The task: among 12 crystals that contain cadmium, find one with a maximum atomic spin moment of 4.05 μB, within 0.10 μB. Each candidate takes a PBEsol calculation in Quantum ESPRESSO, run one after another.

Here is the mean nearest-neighbour distance of each candidate, as found in earlier calculations.

```
candidate           mean nearest-neighbour distance (Å)
MnCdS2 (P3m1)                                     2.418
Mn3Cd2O8 (C2/m)                                   1.926
Mn2CdNi4Si (R-3m)                                 2.383
CdNi2O4 (spinel)                                  1.977
Ba2MnCdO4 (P4/mmm)                                2.217
V2CdSnO6 (R3)                                     1.940
Cr4CdFeS8 (F-43m)                                 2.347
CdCoO2 (P4/mmm)                                   2.225
Mn2ZnCdTe4 (Cm)                                   2.682
Cd5CuO6 (P31m)                                    2.082
MnCdTe2 (Cm)                                      2.708
Sr2CdMoS6 (I4/m)                                  2.521
```

For crystals that contain cadmium, earlier results suggest that the maximum atomic spin moment is mostly larger when the mean nearest-neighbour distance is larger. We let this guide the search. The first candidate is Sr2CdMoS6, with a maximum atomic spin moment of 0.42 μB. Since the value is too low, the next candidate has a larger mean nearest-neighbour distance: MnCdTe2 with 2.708 Å, giving 4.12 μB. So this is the crystal we wanted, found after two runs.